For Li2O (antifluorite), the share of Li replaced by Cd giving a lattice parameter a of 4.66 Å, within 0.01 Å, was sought. The runs used PBEsol in VASP 6.6.1. Runs were available for 0, 2.5, 3.85 and 6.25 %, and only for these.

At 0 %, the starting point, the result was 4.59 Å.

The value from the first run was too low. That run had used an extreme setting, so all remaining settings lay on one side of it, and 2.5 % came next, giving 4.66 Å.

This was within the tolerance, and the search ended after two runs.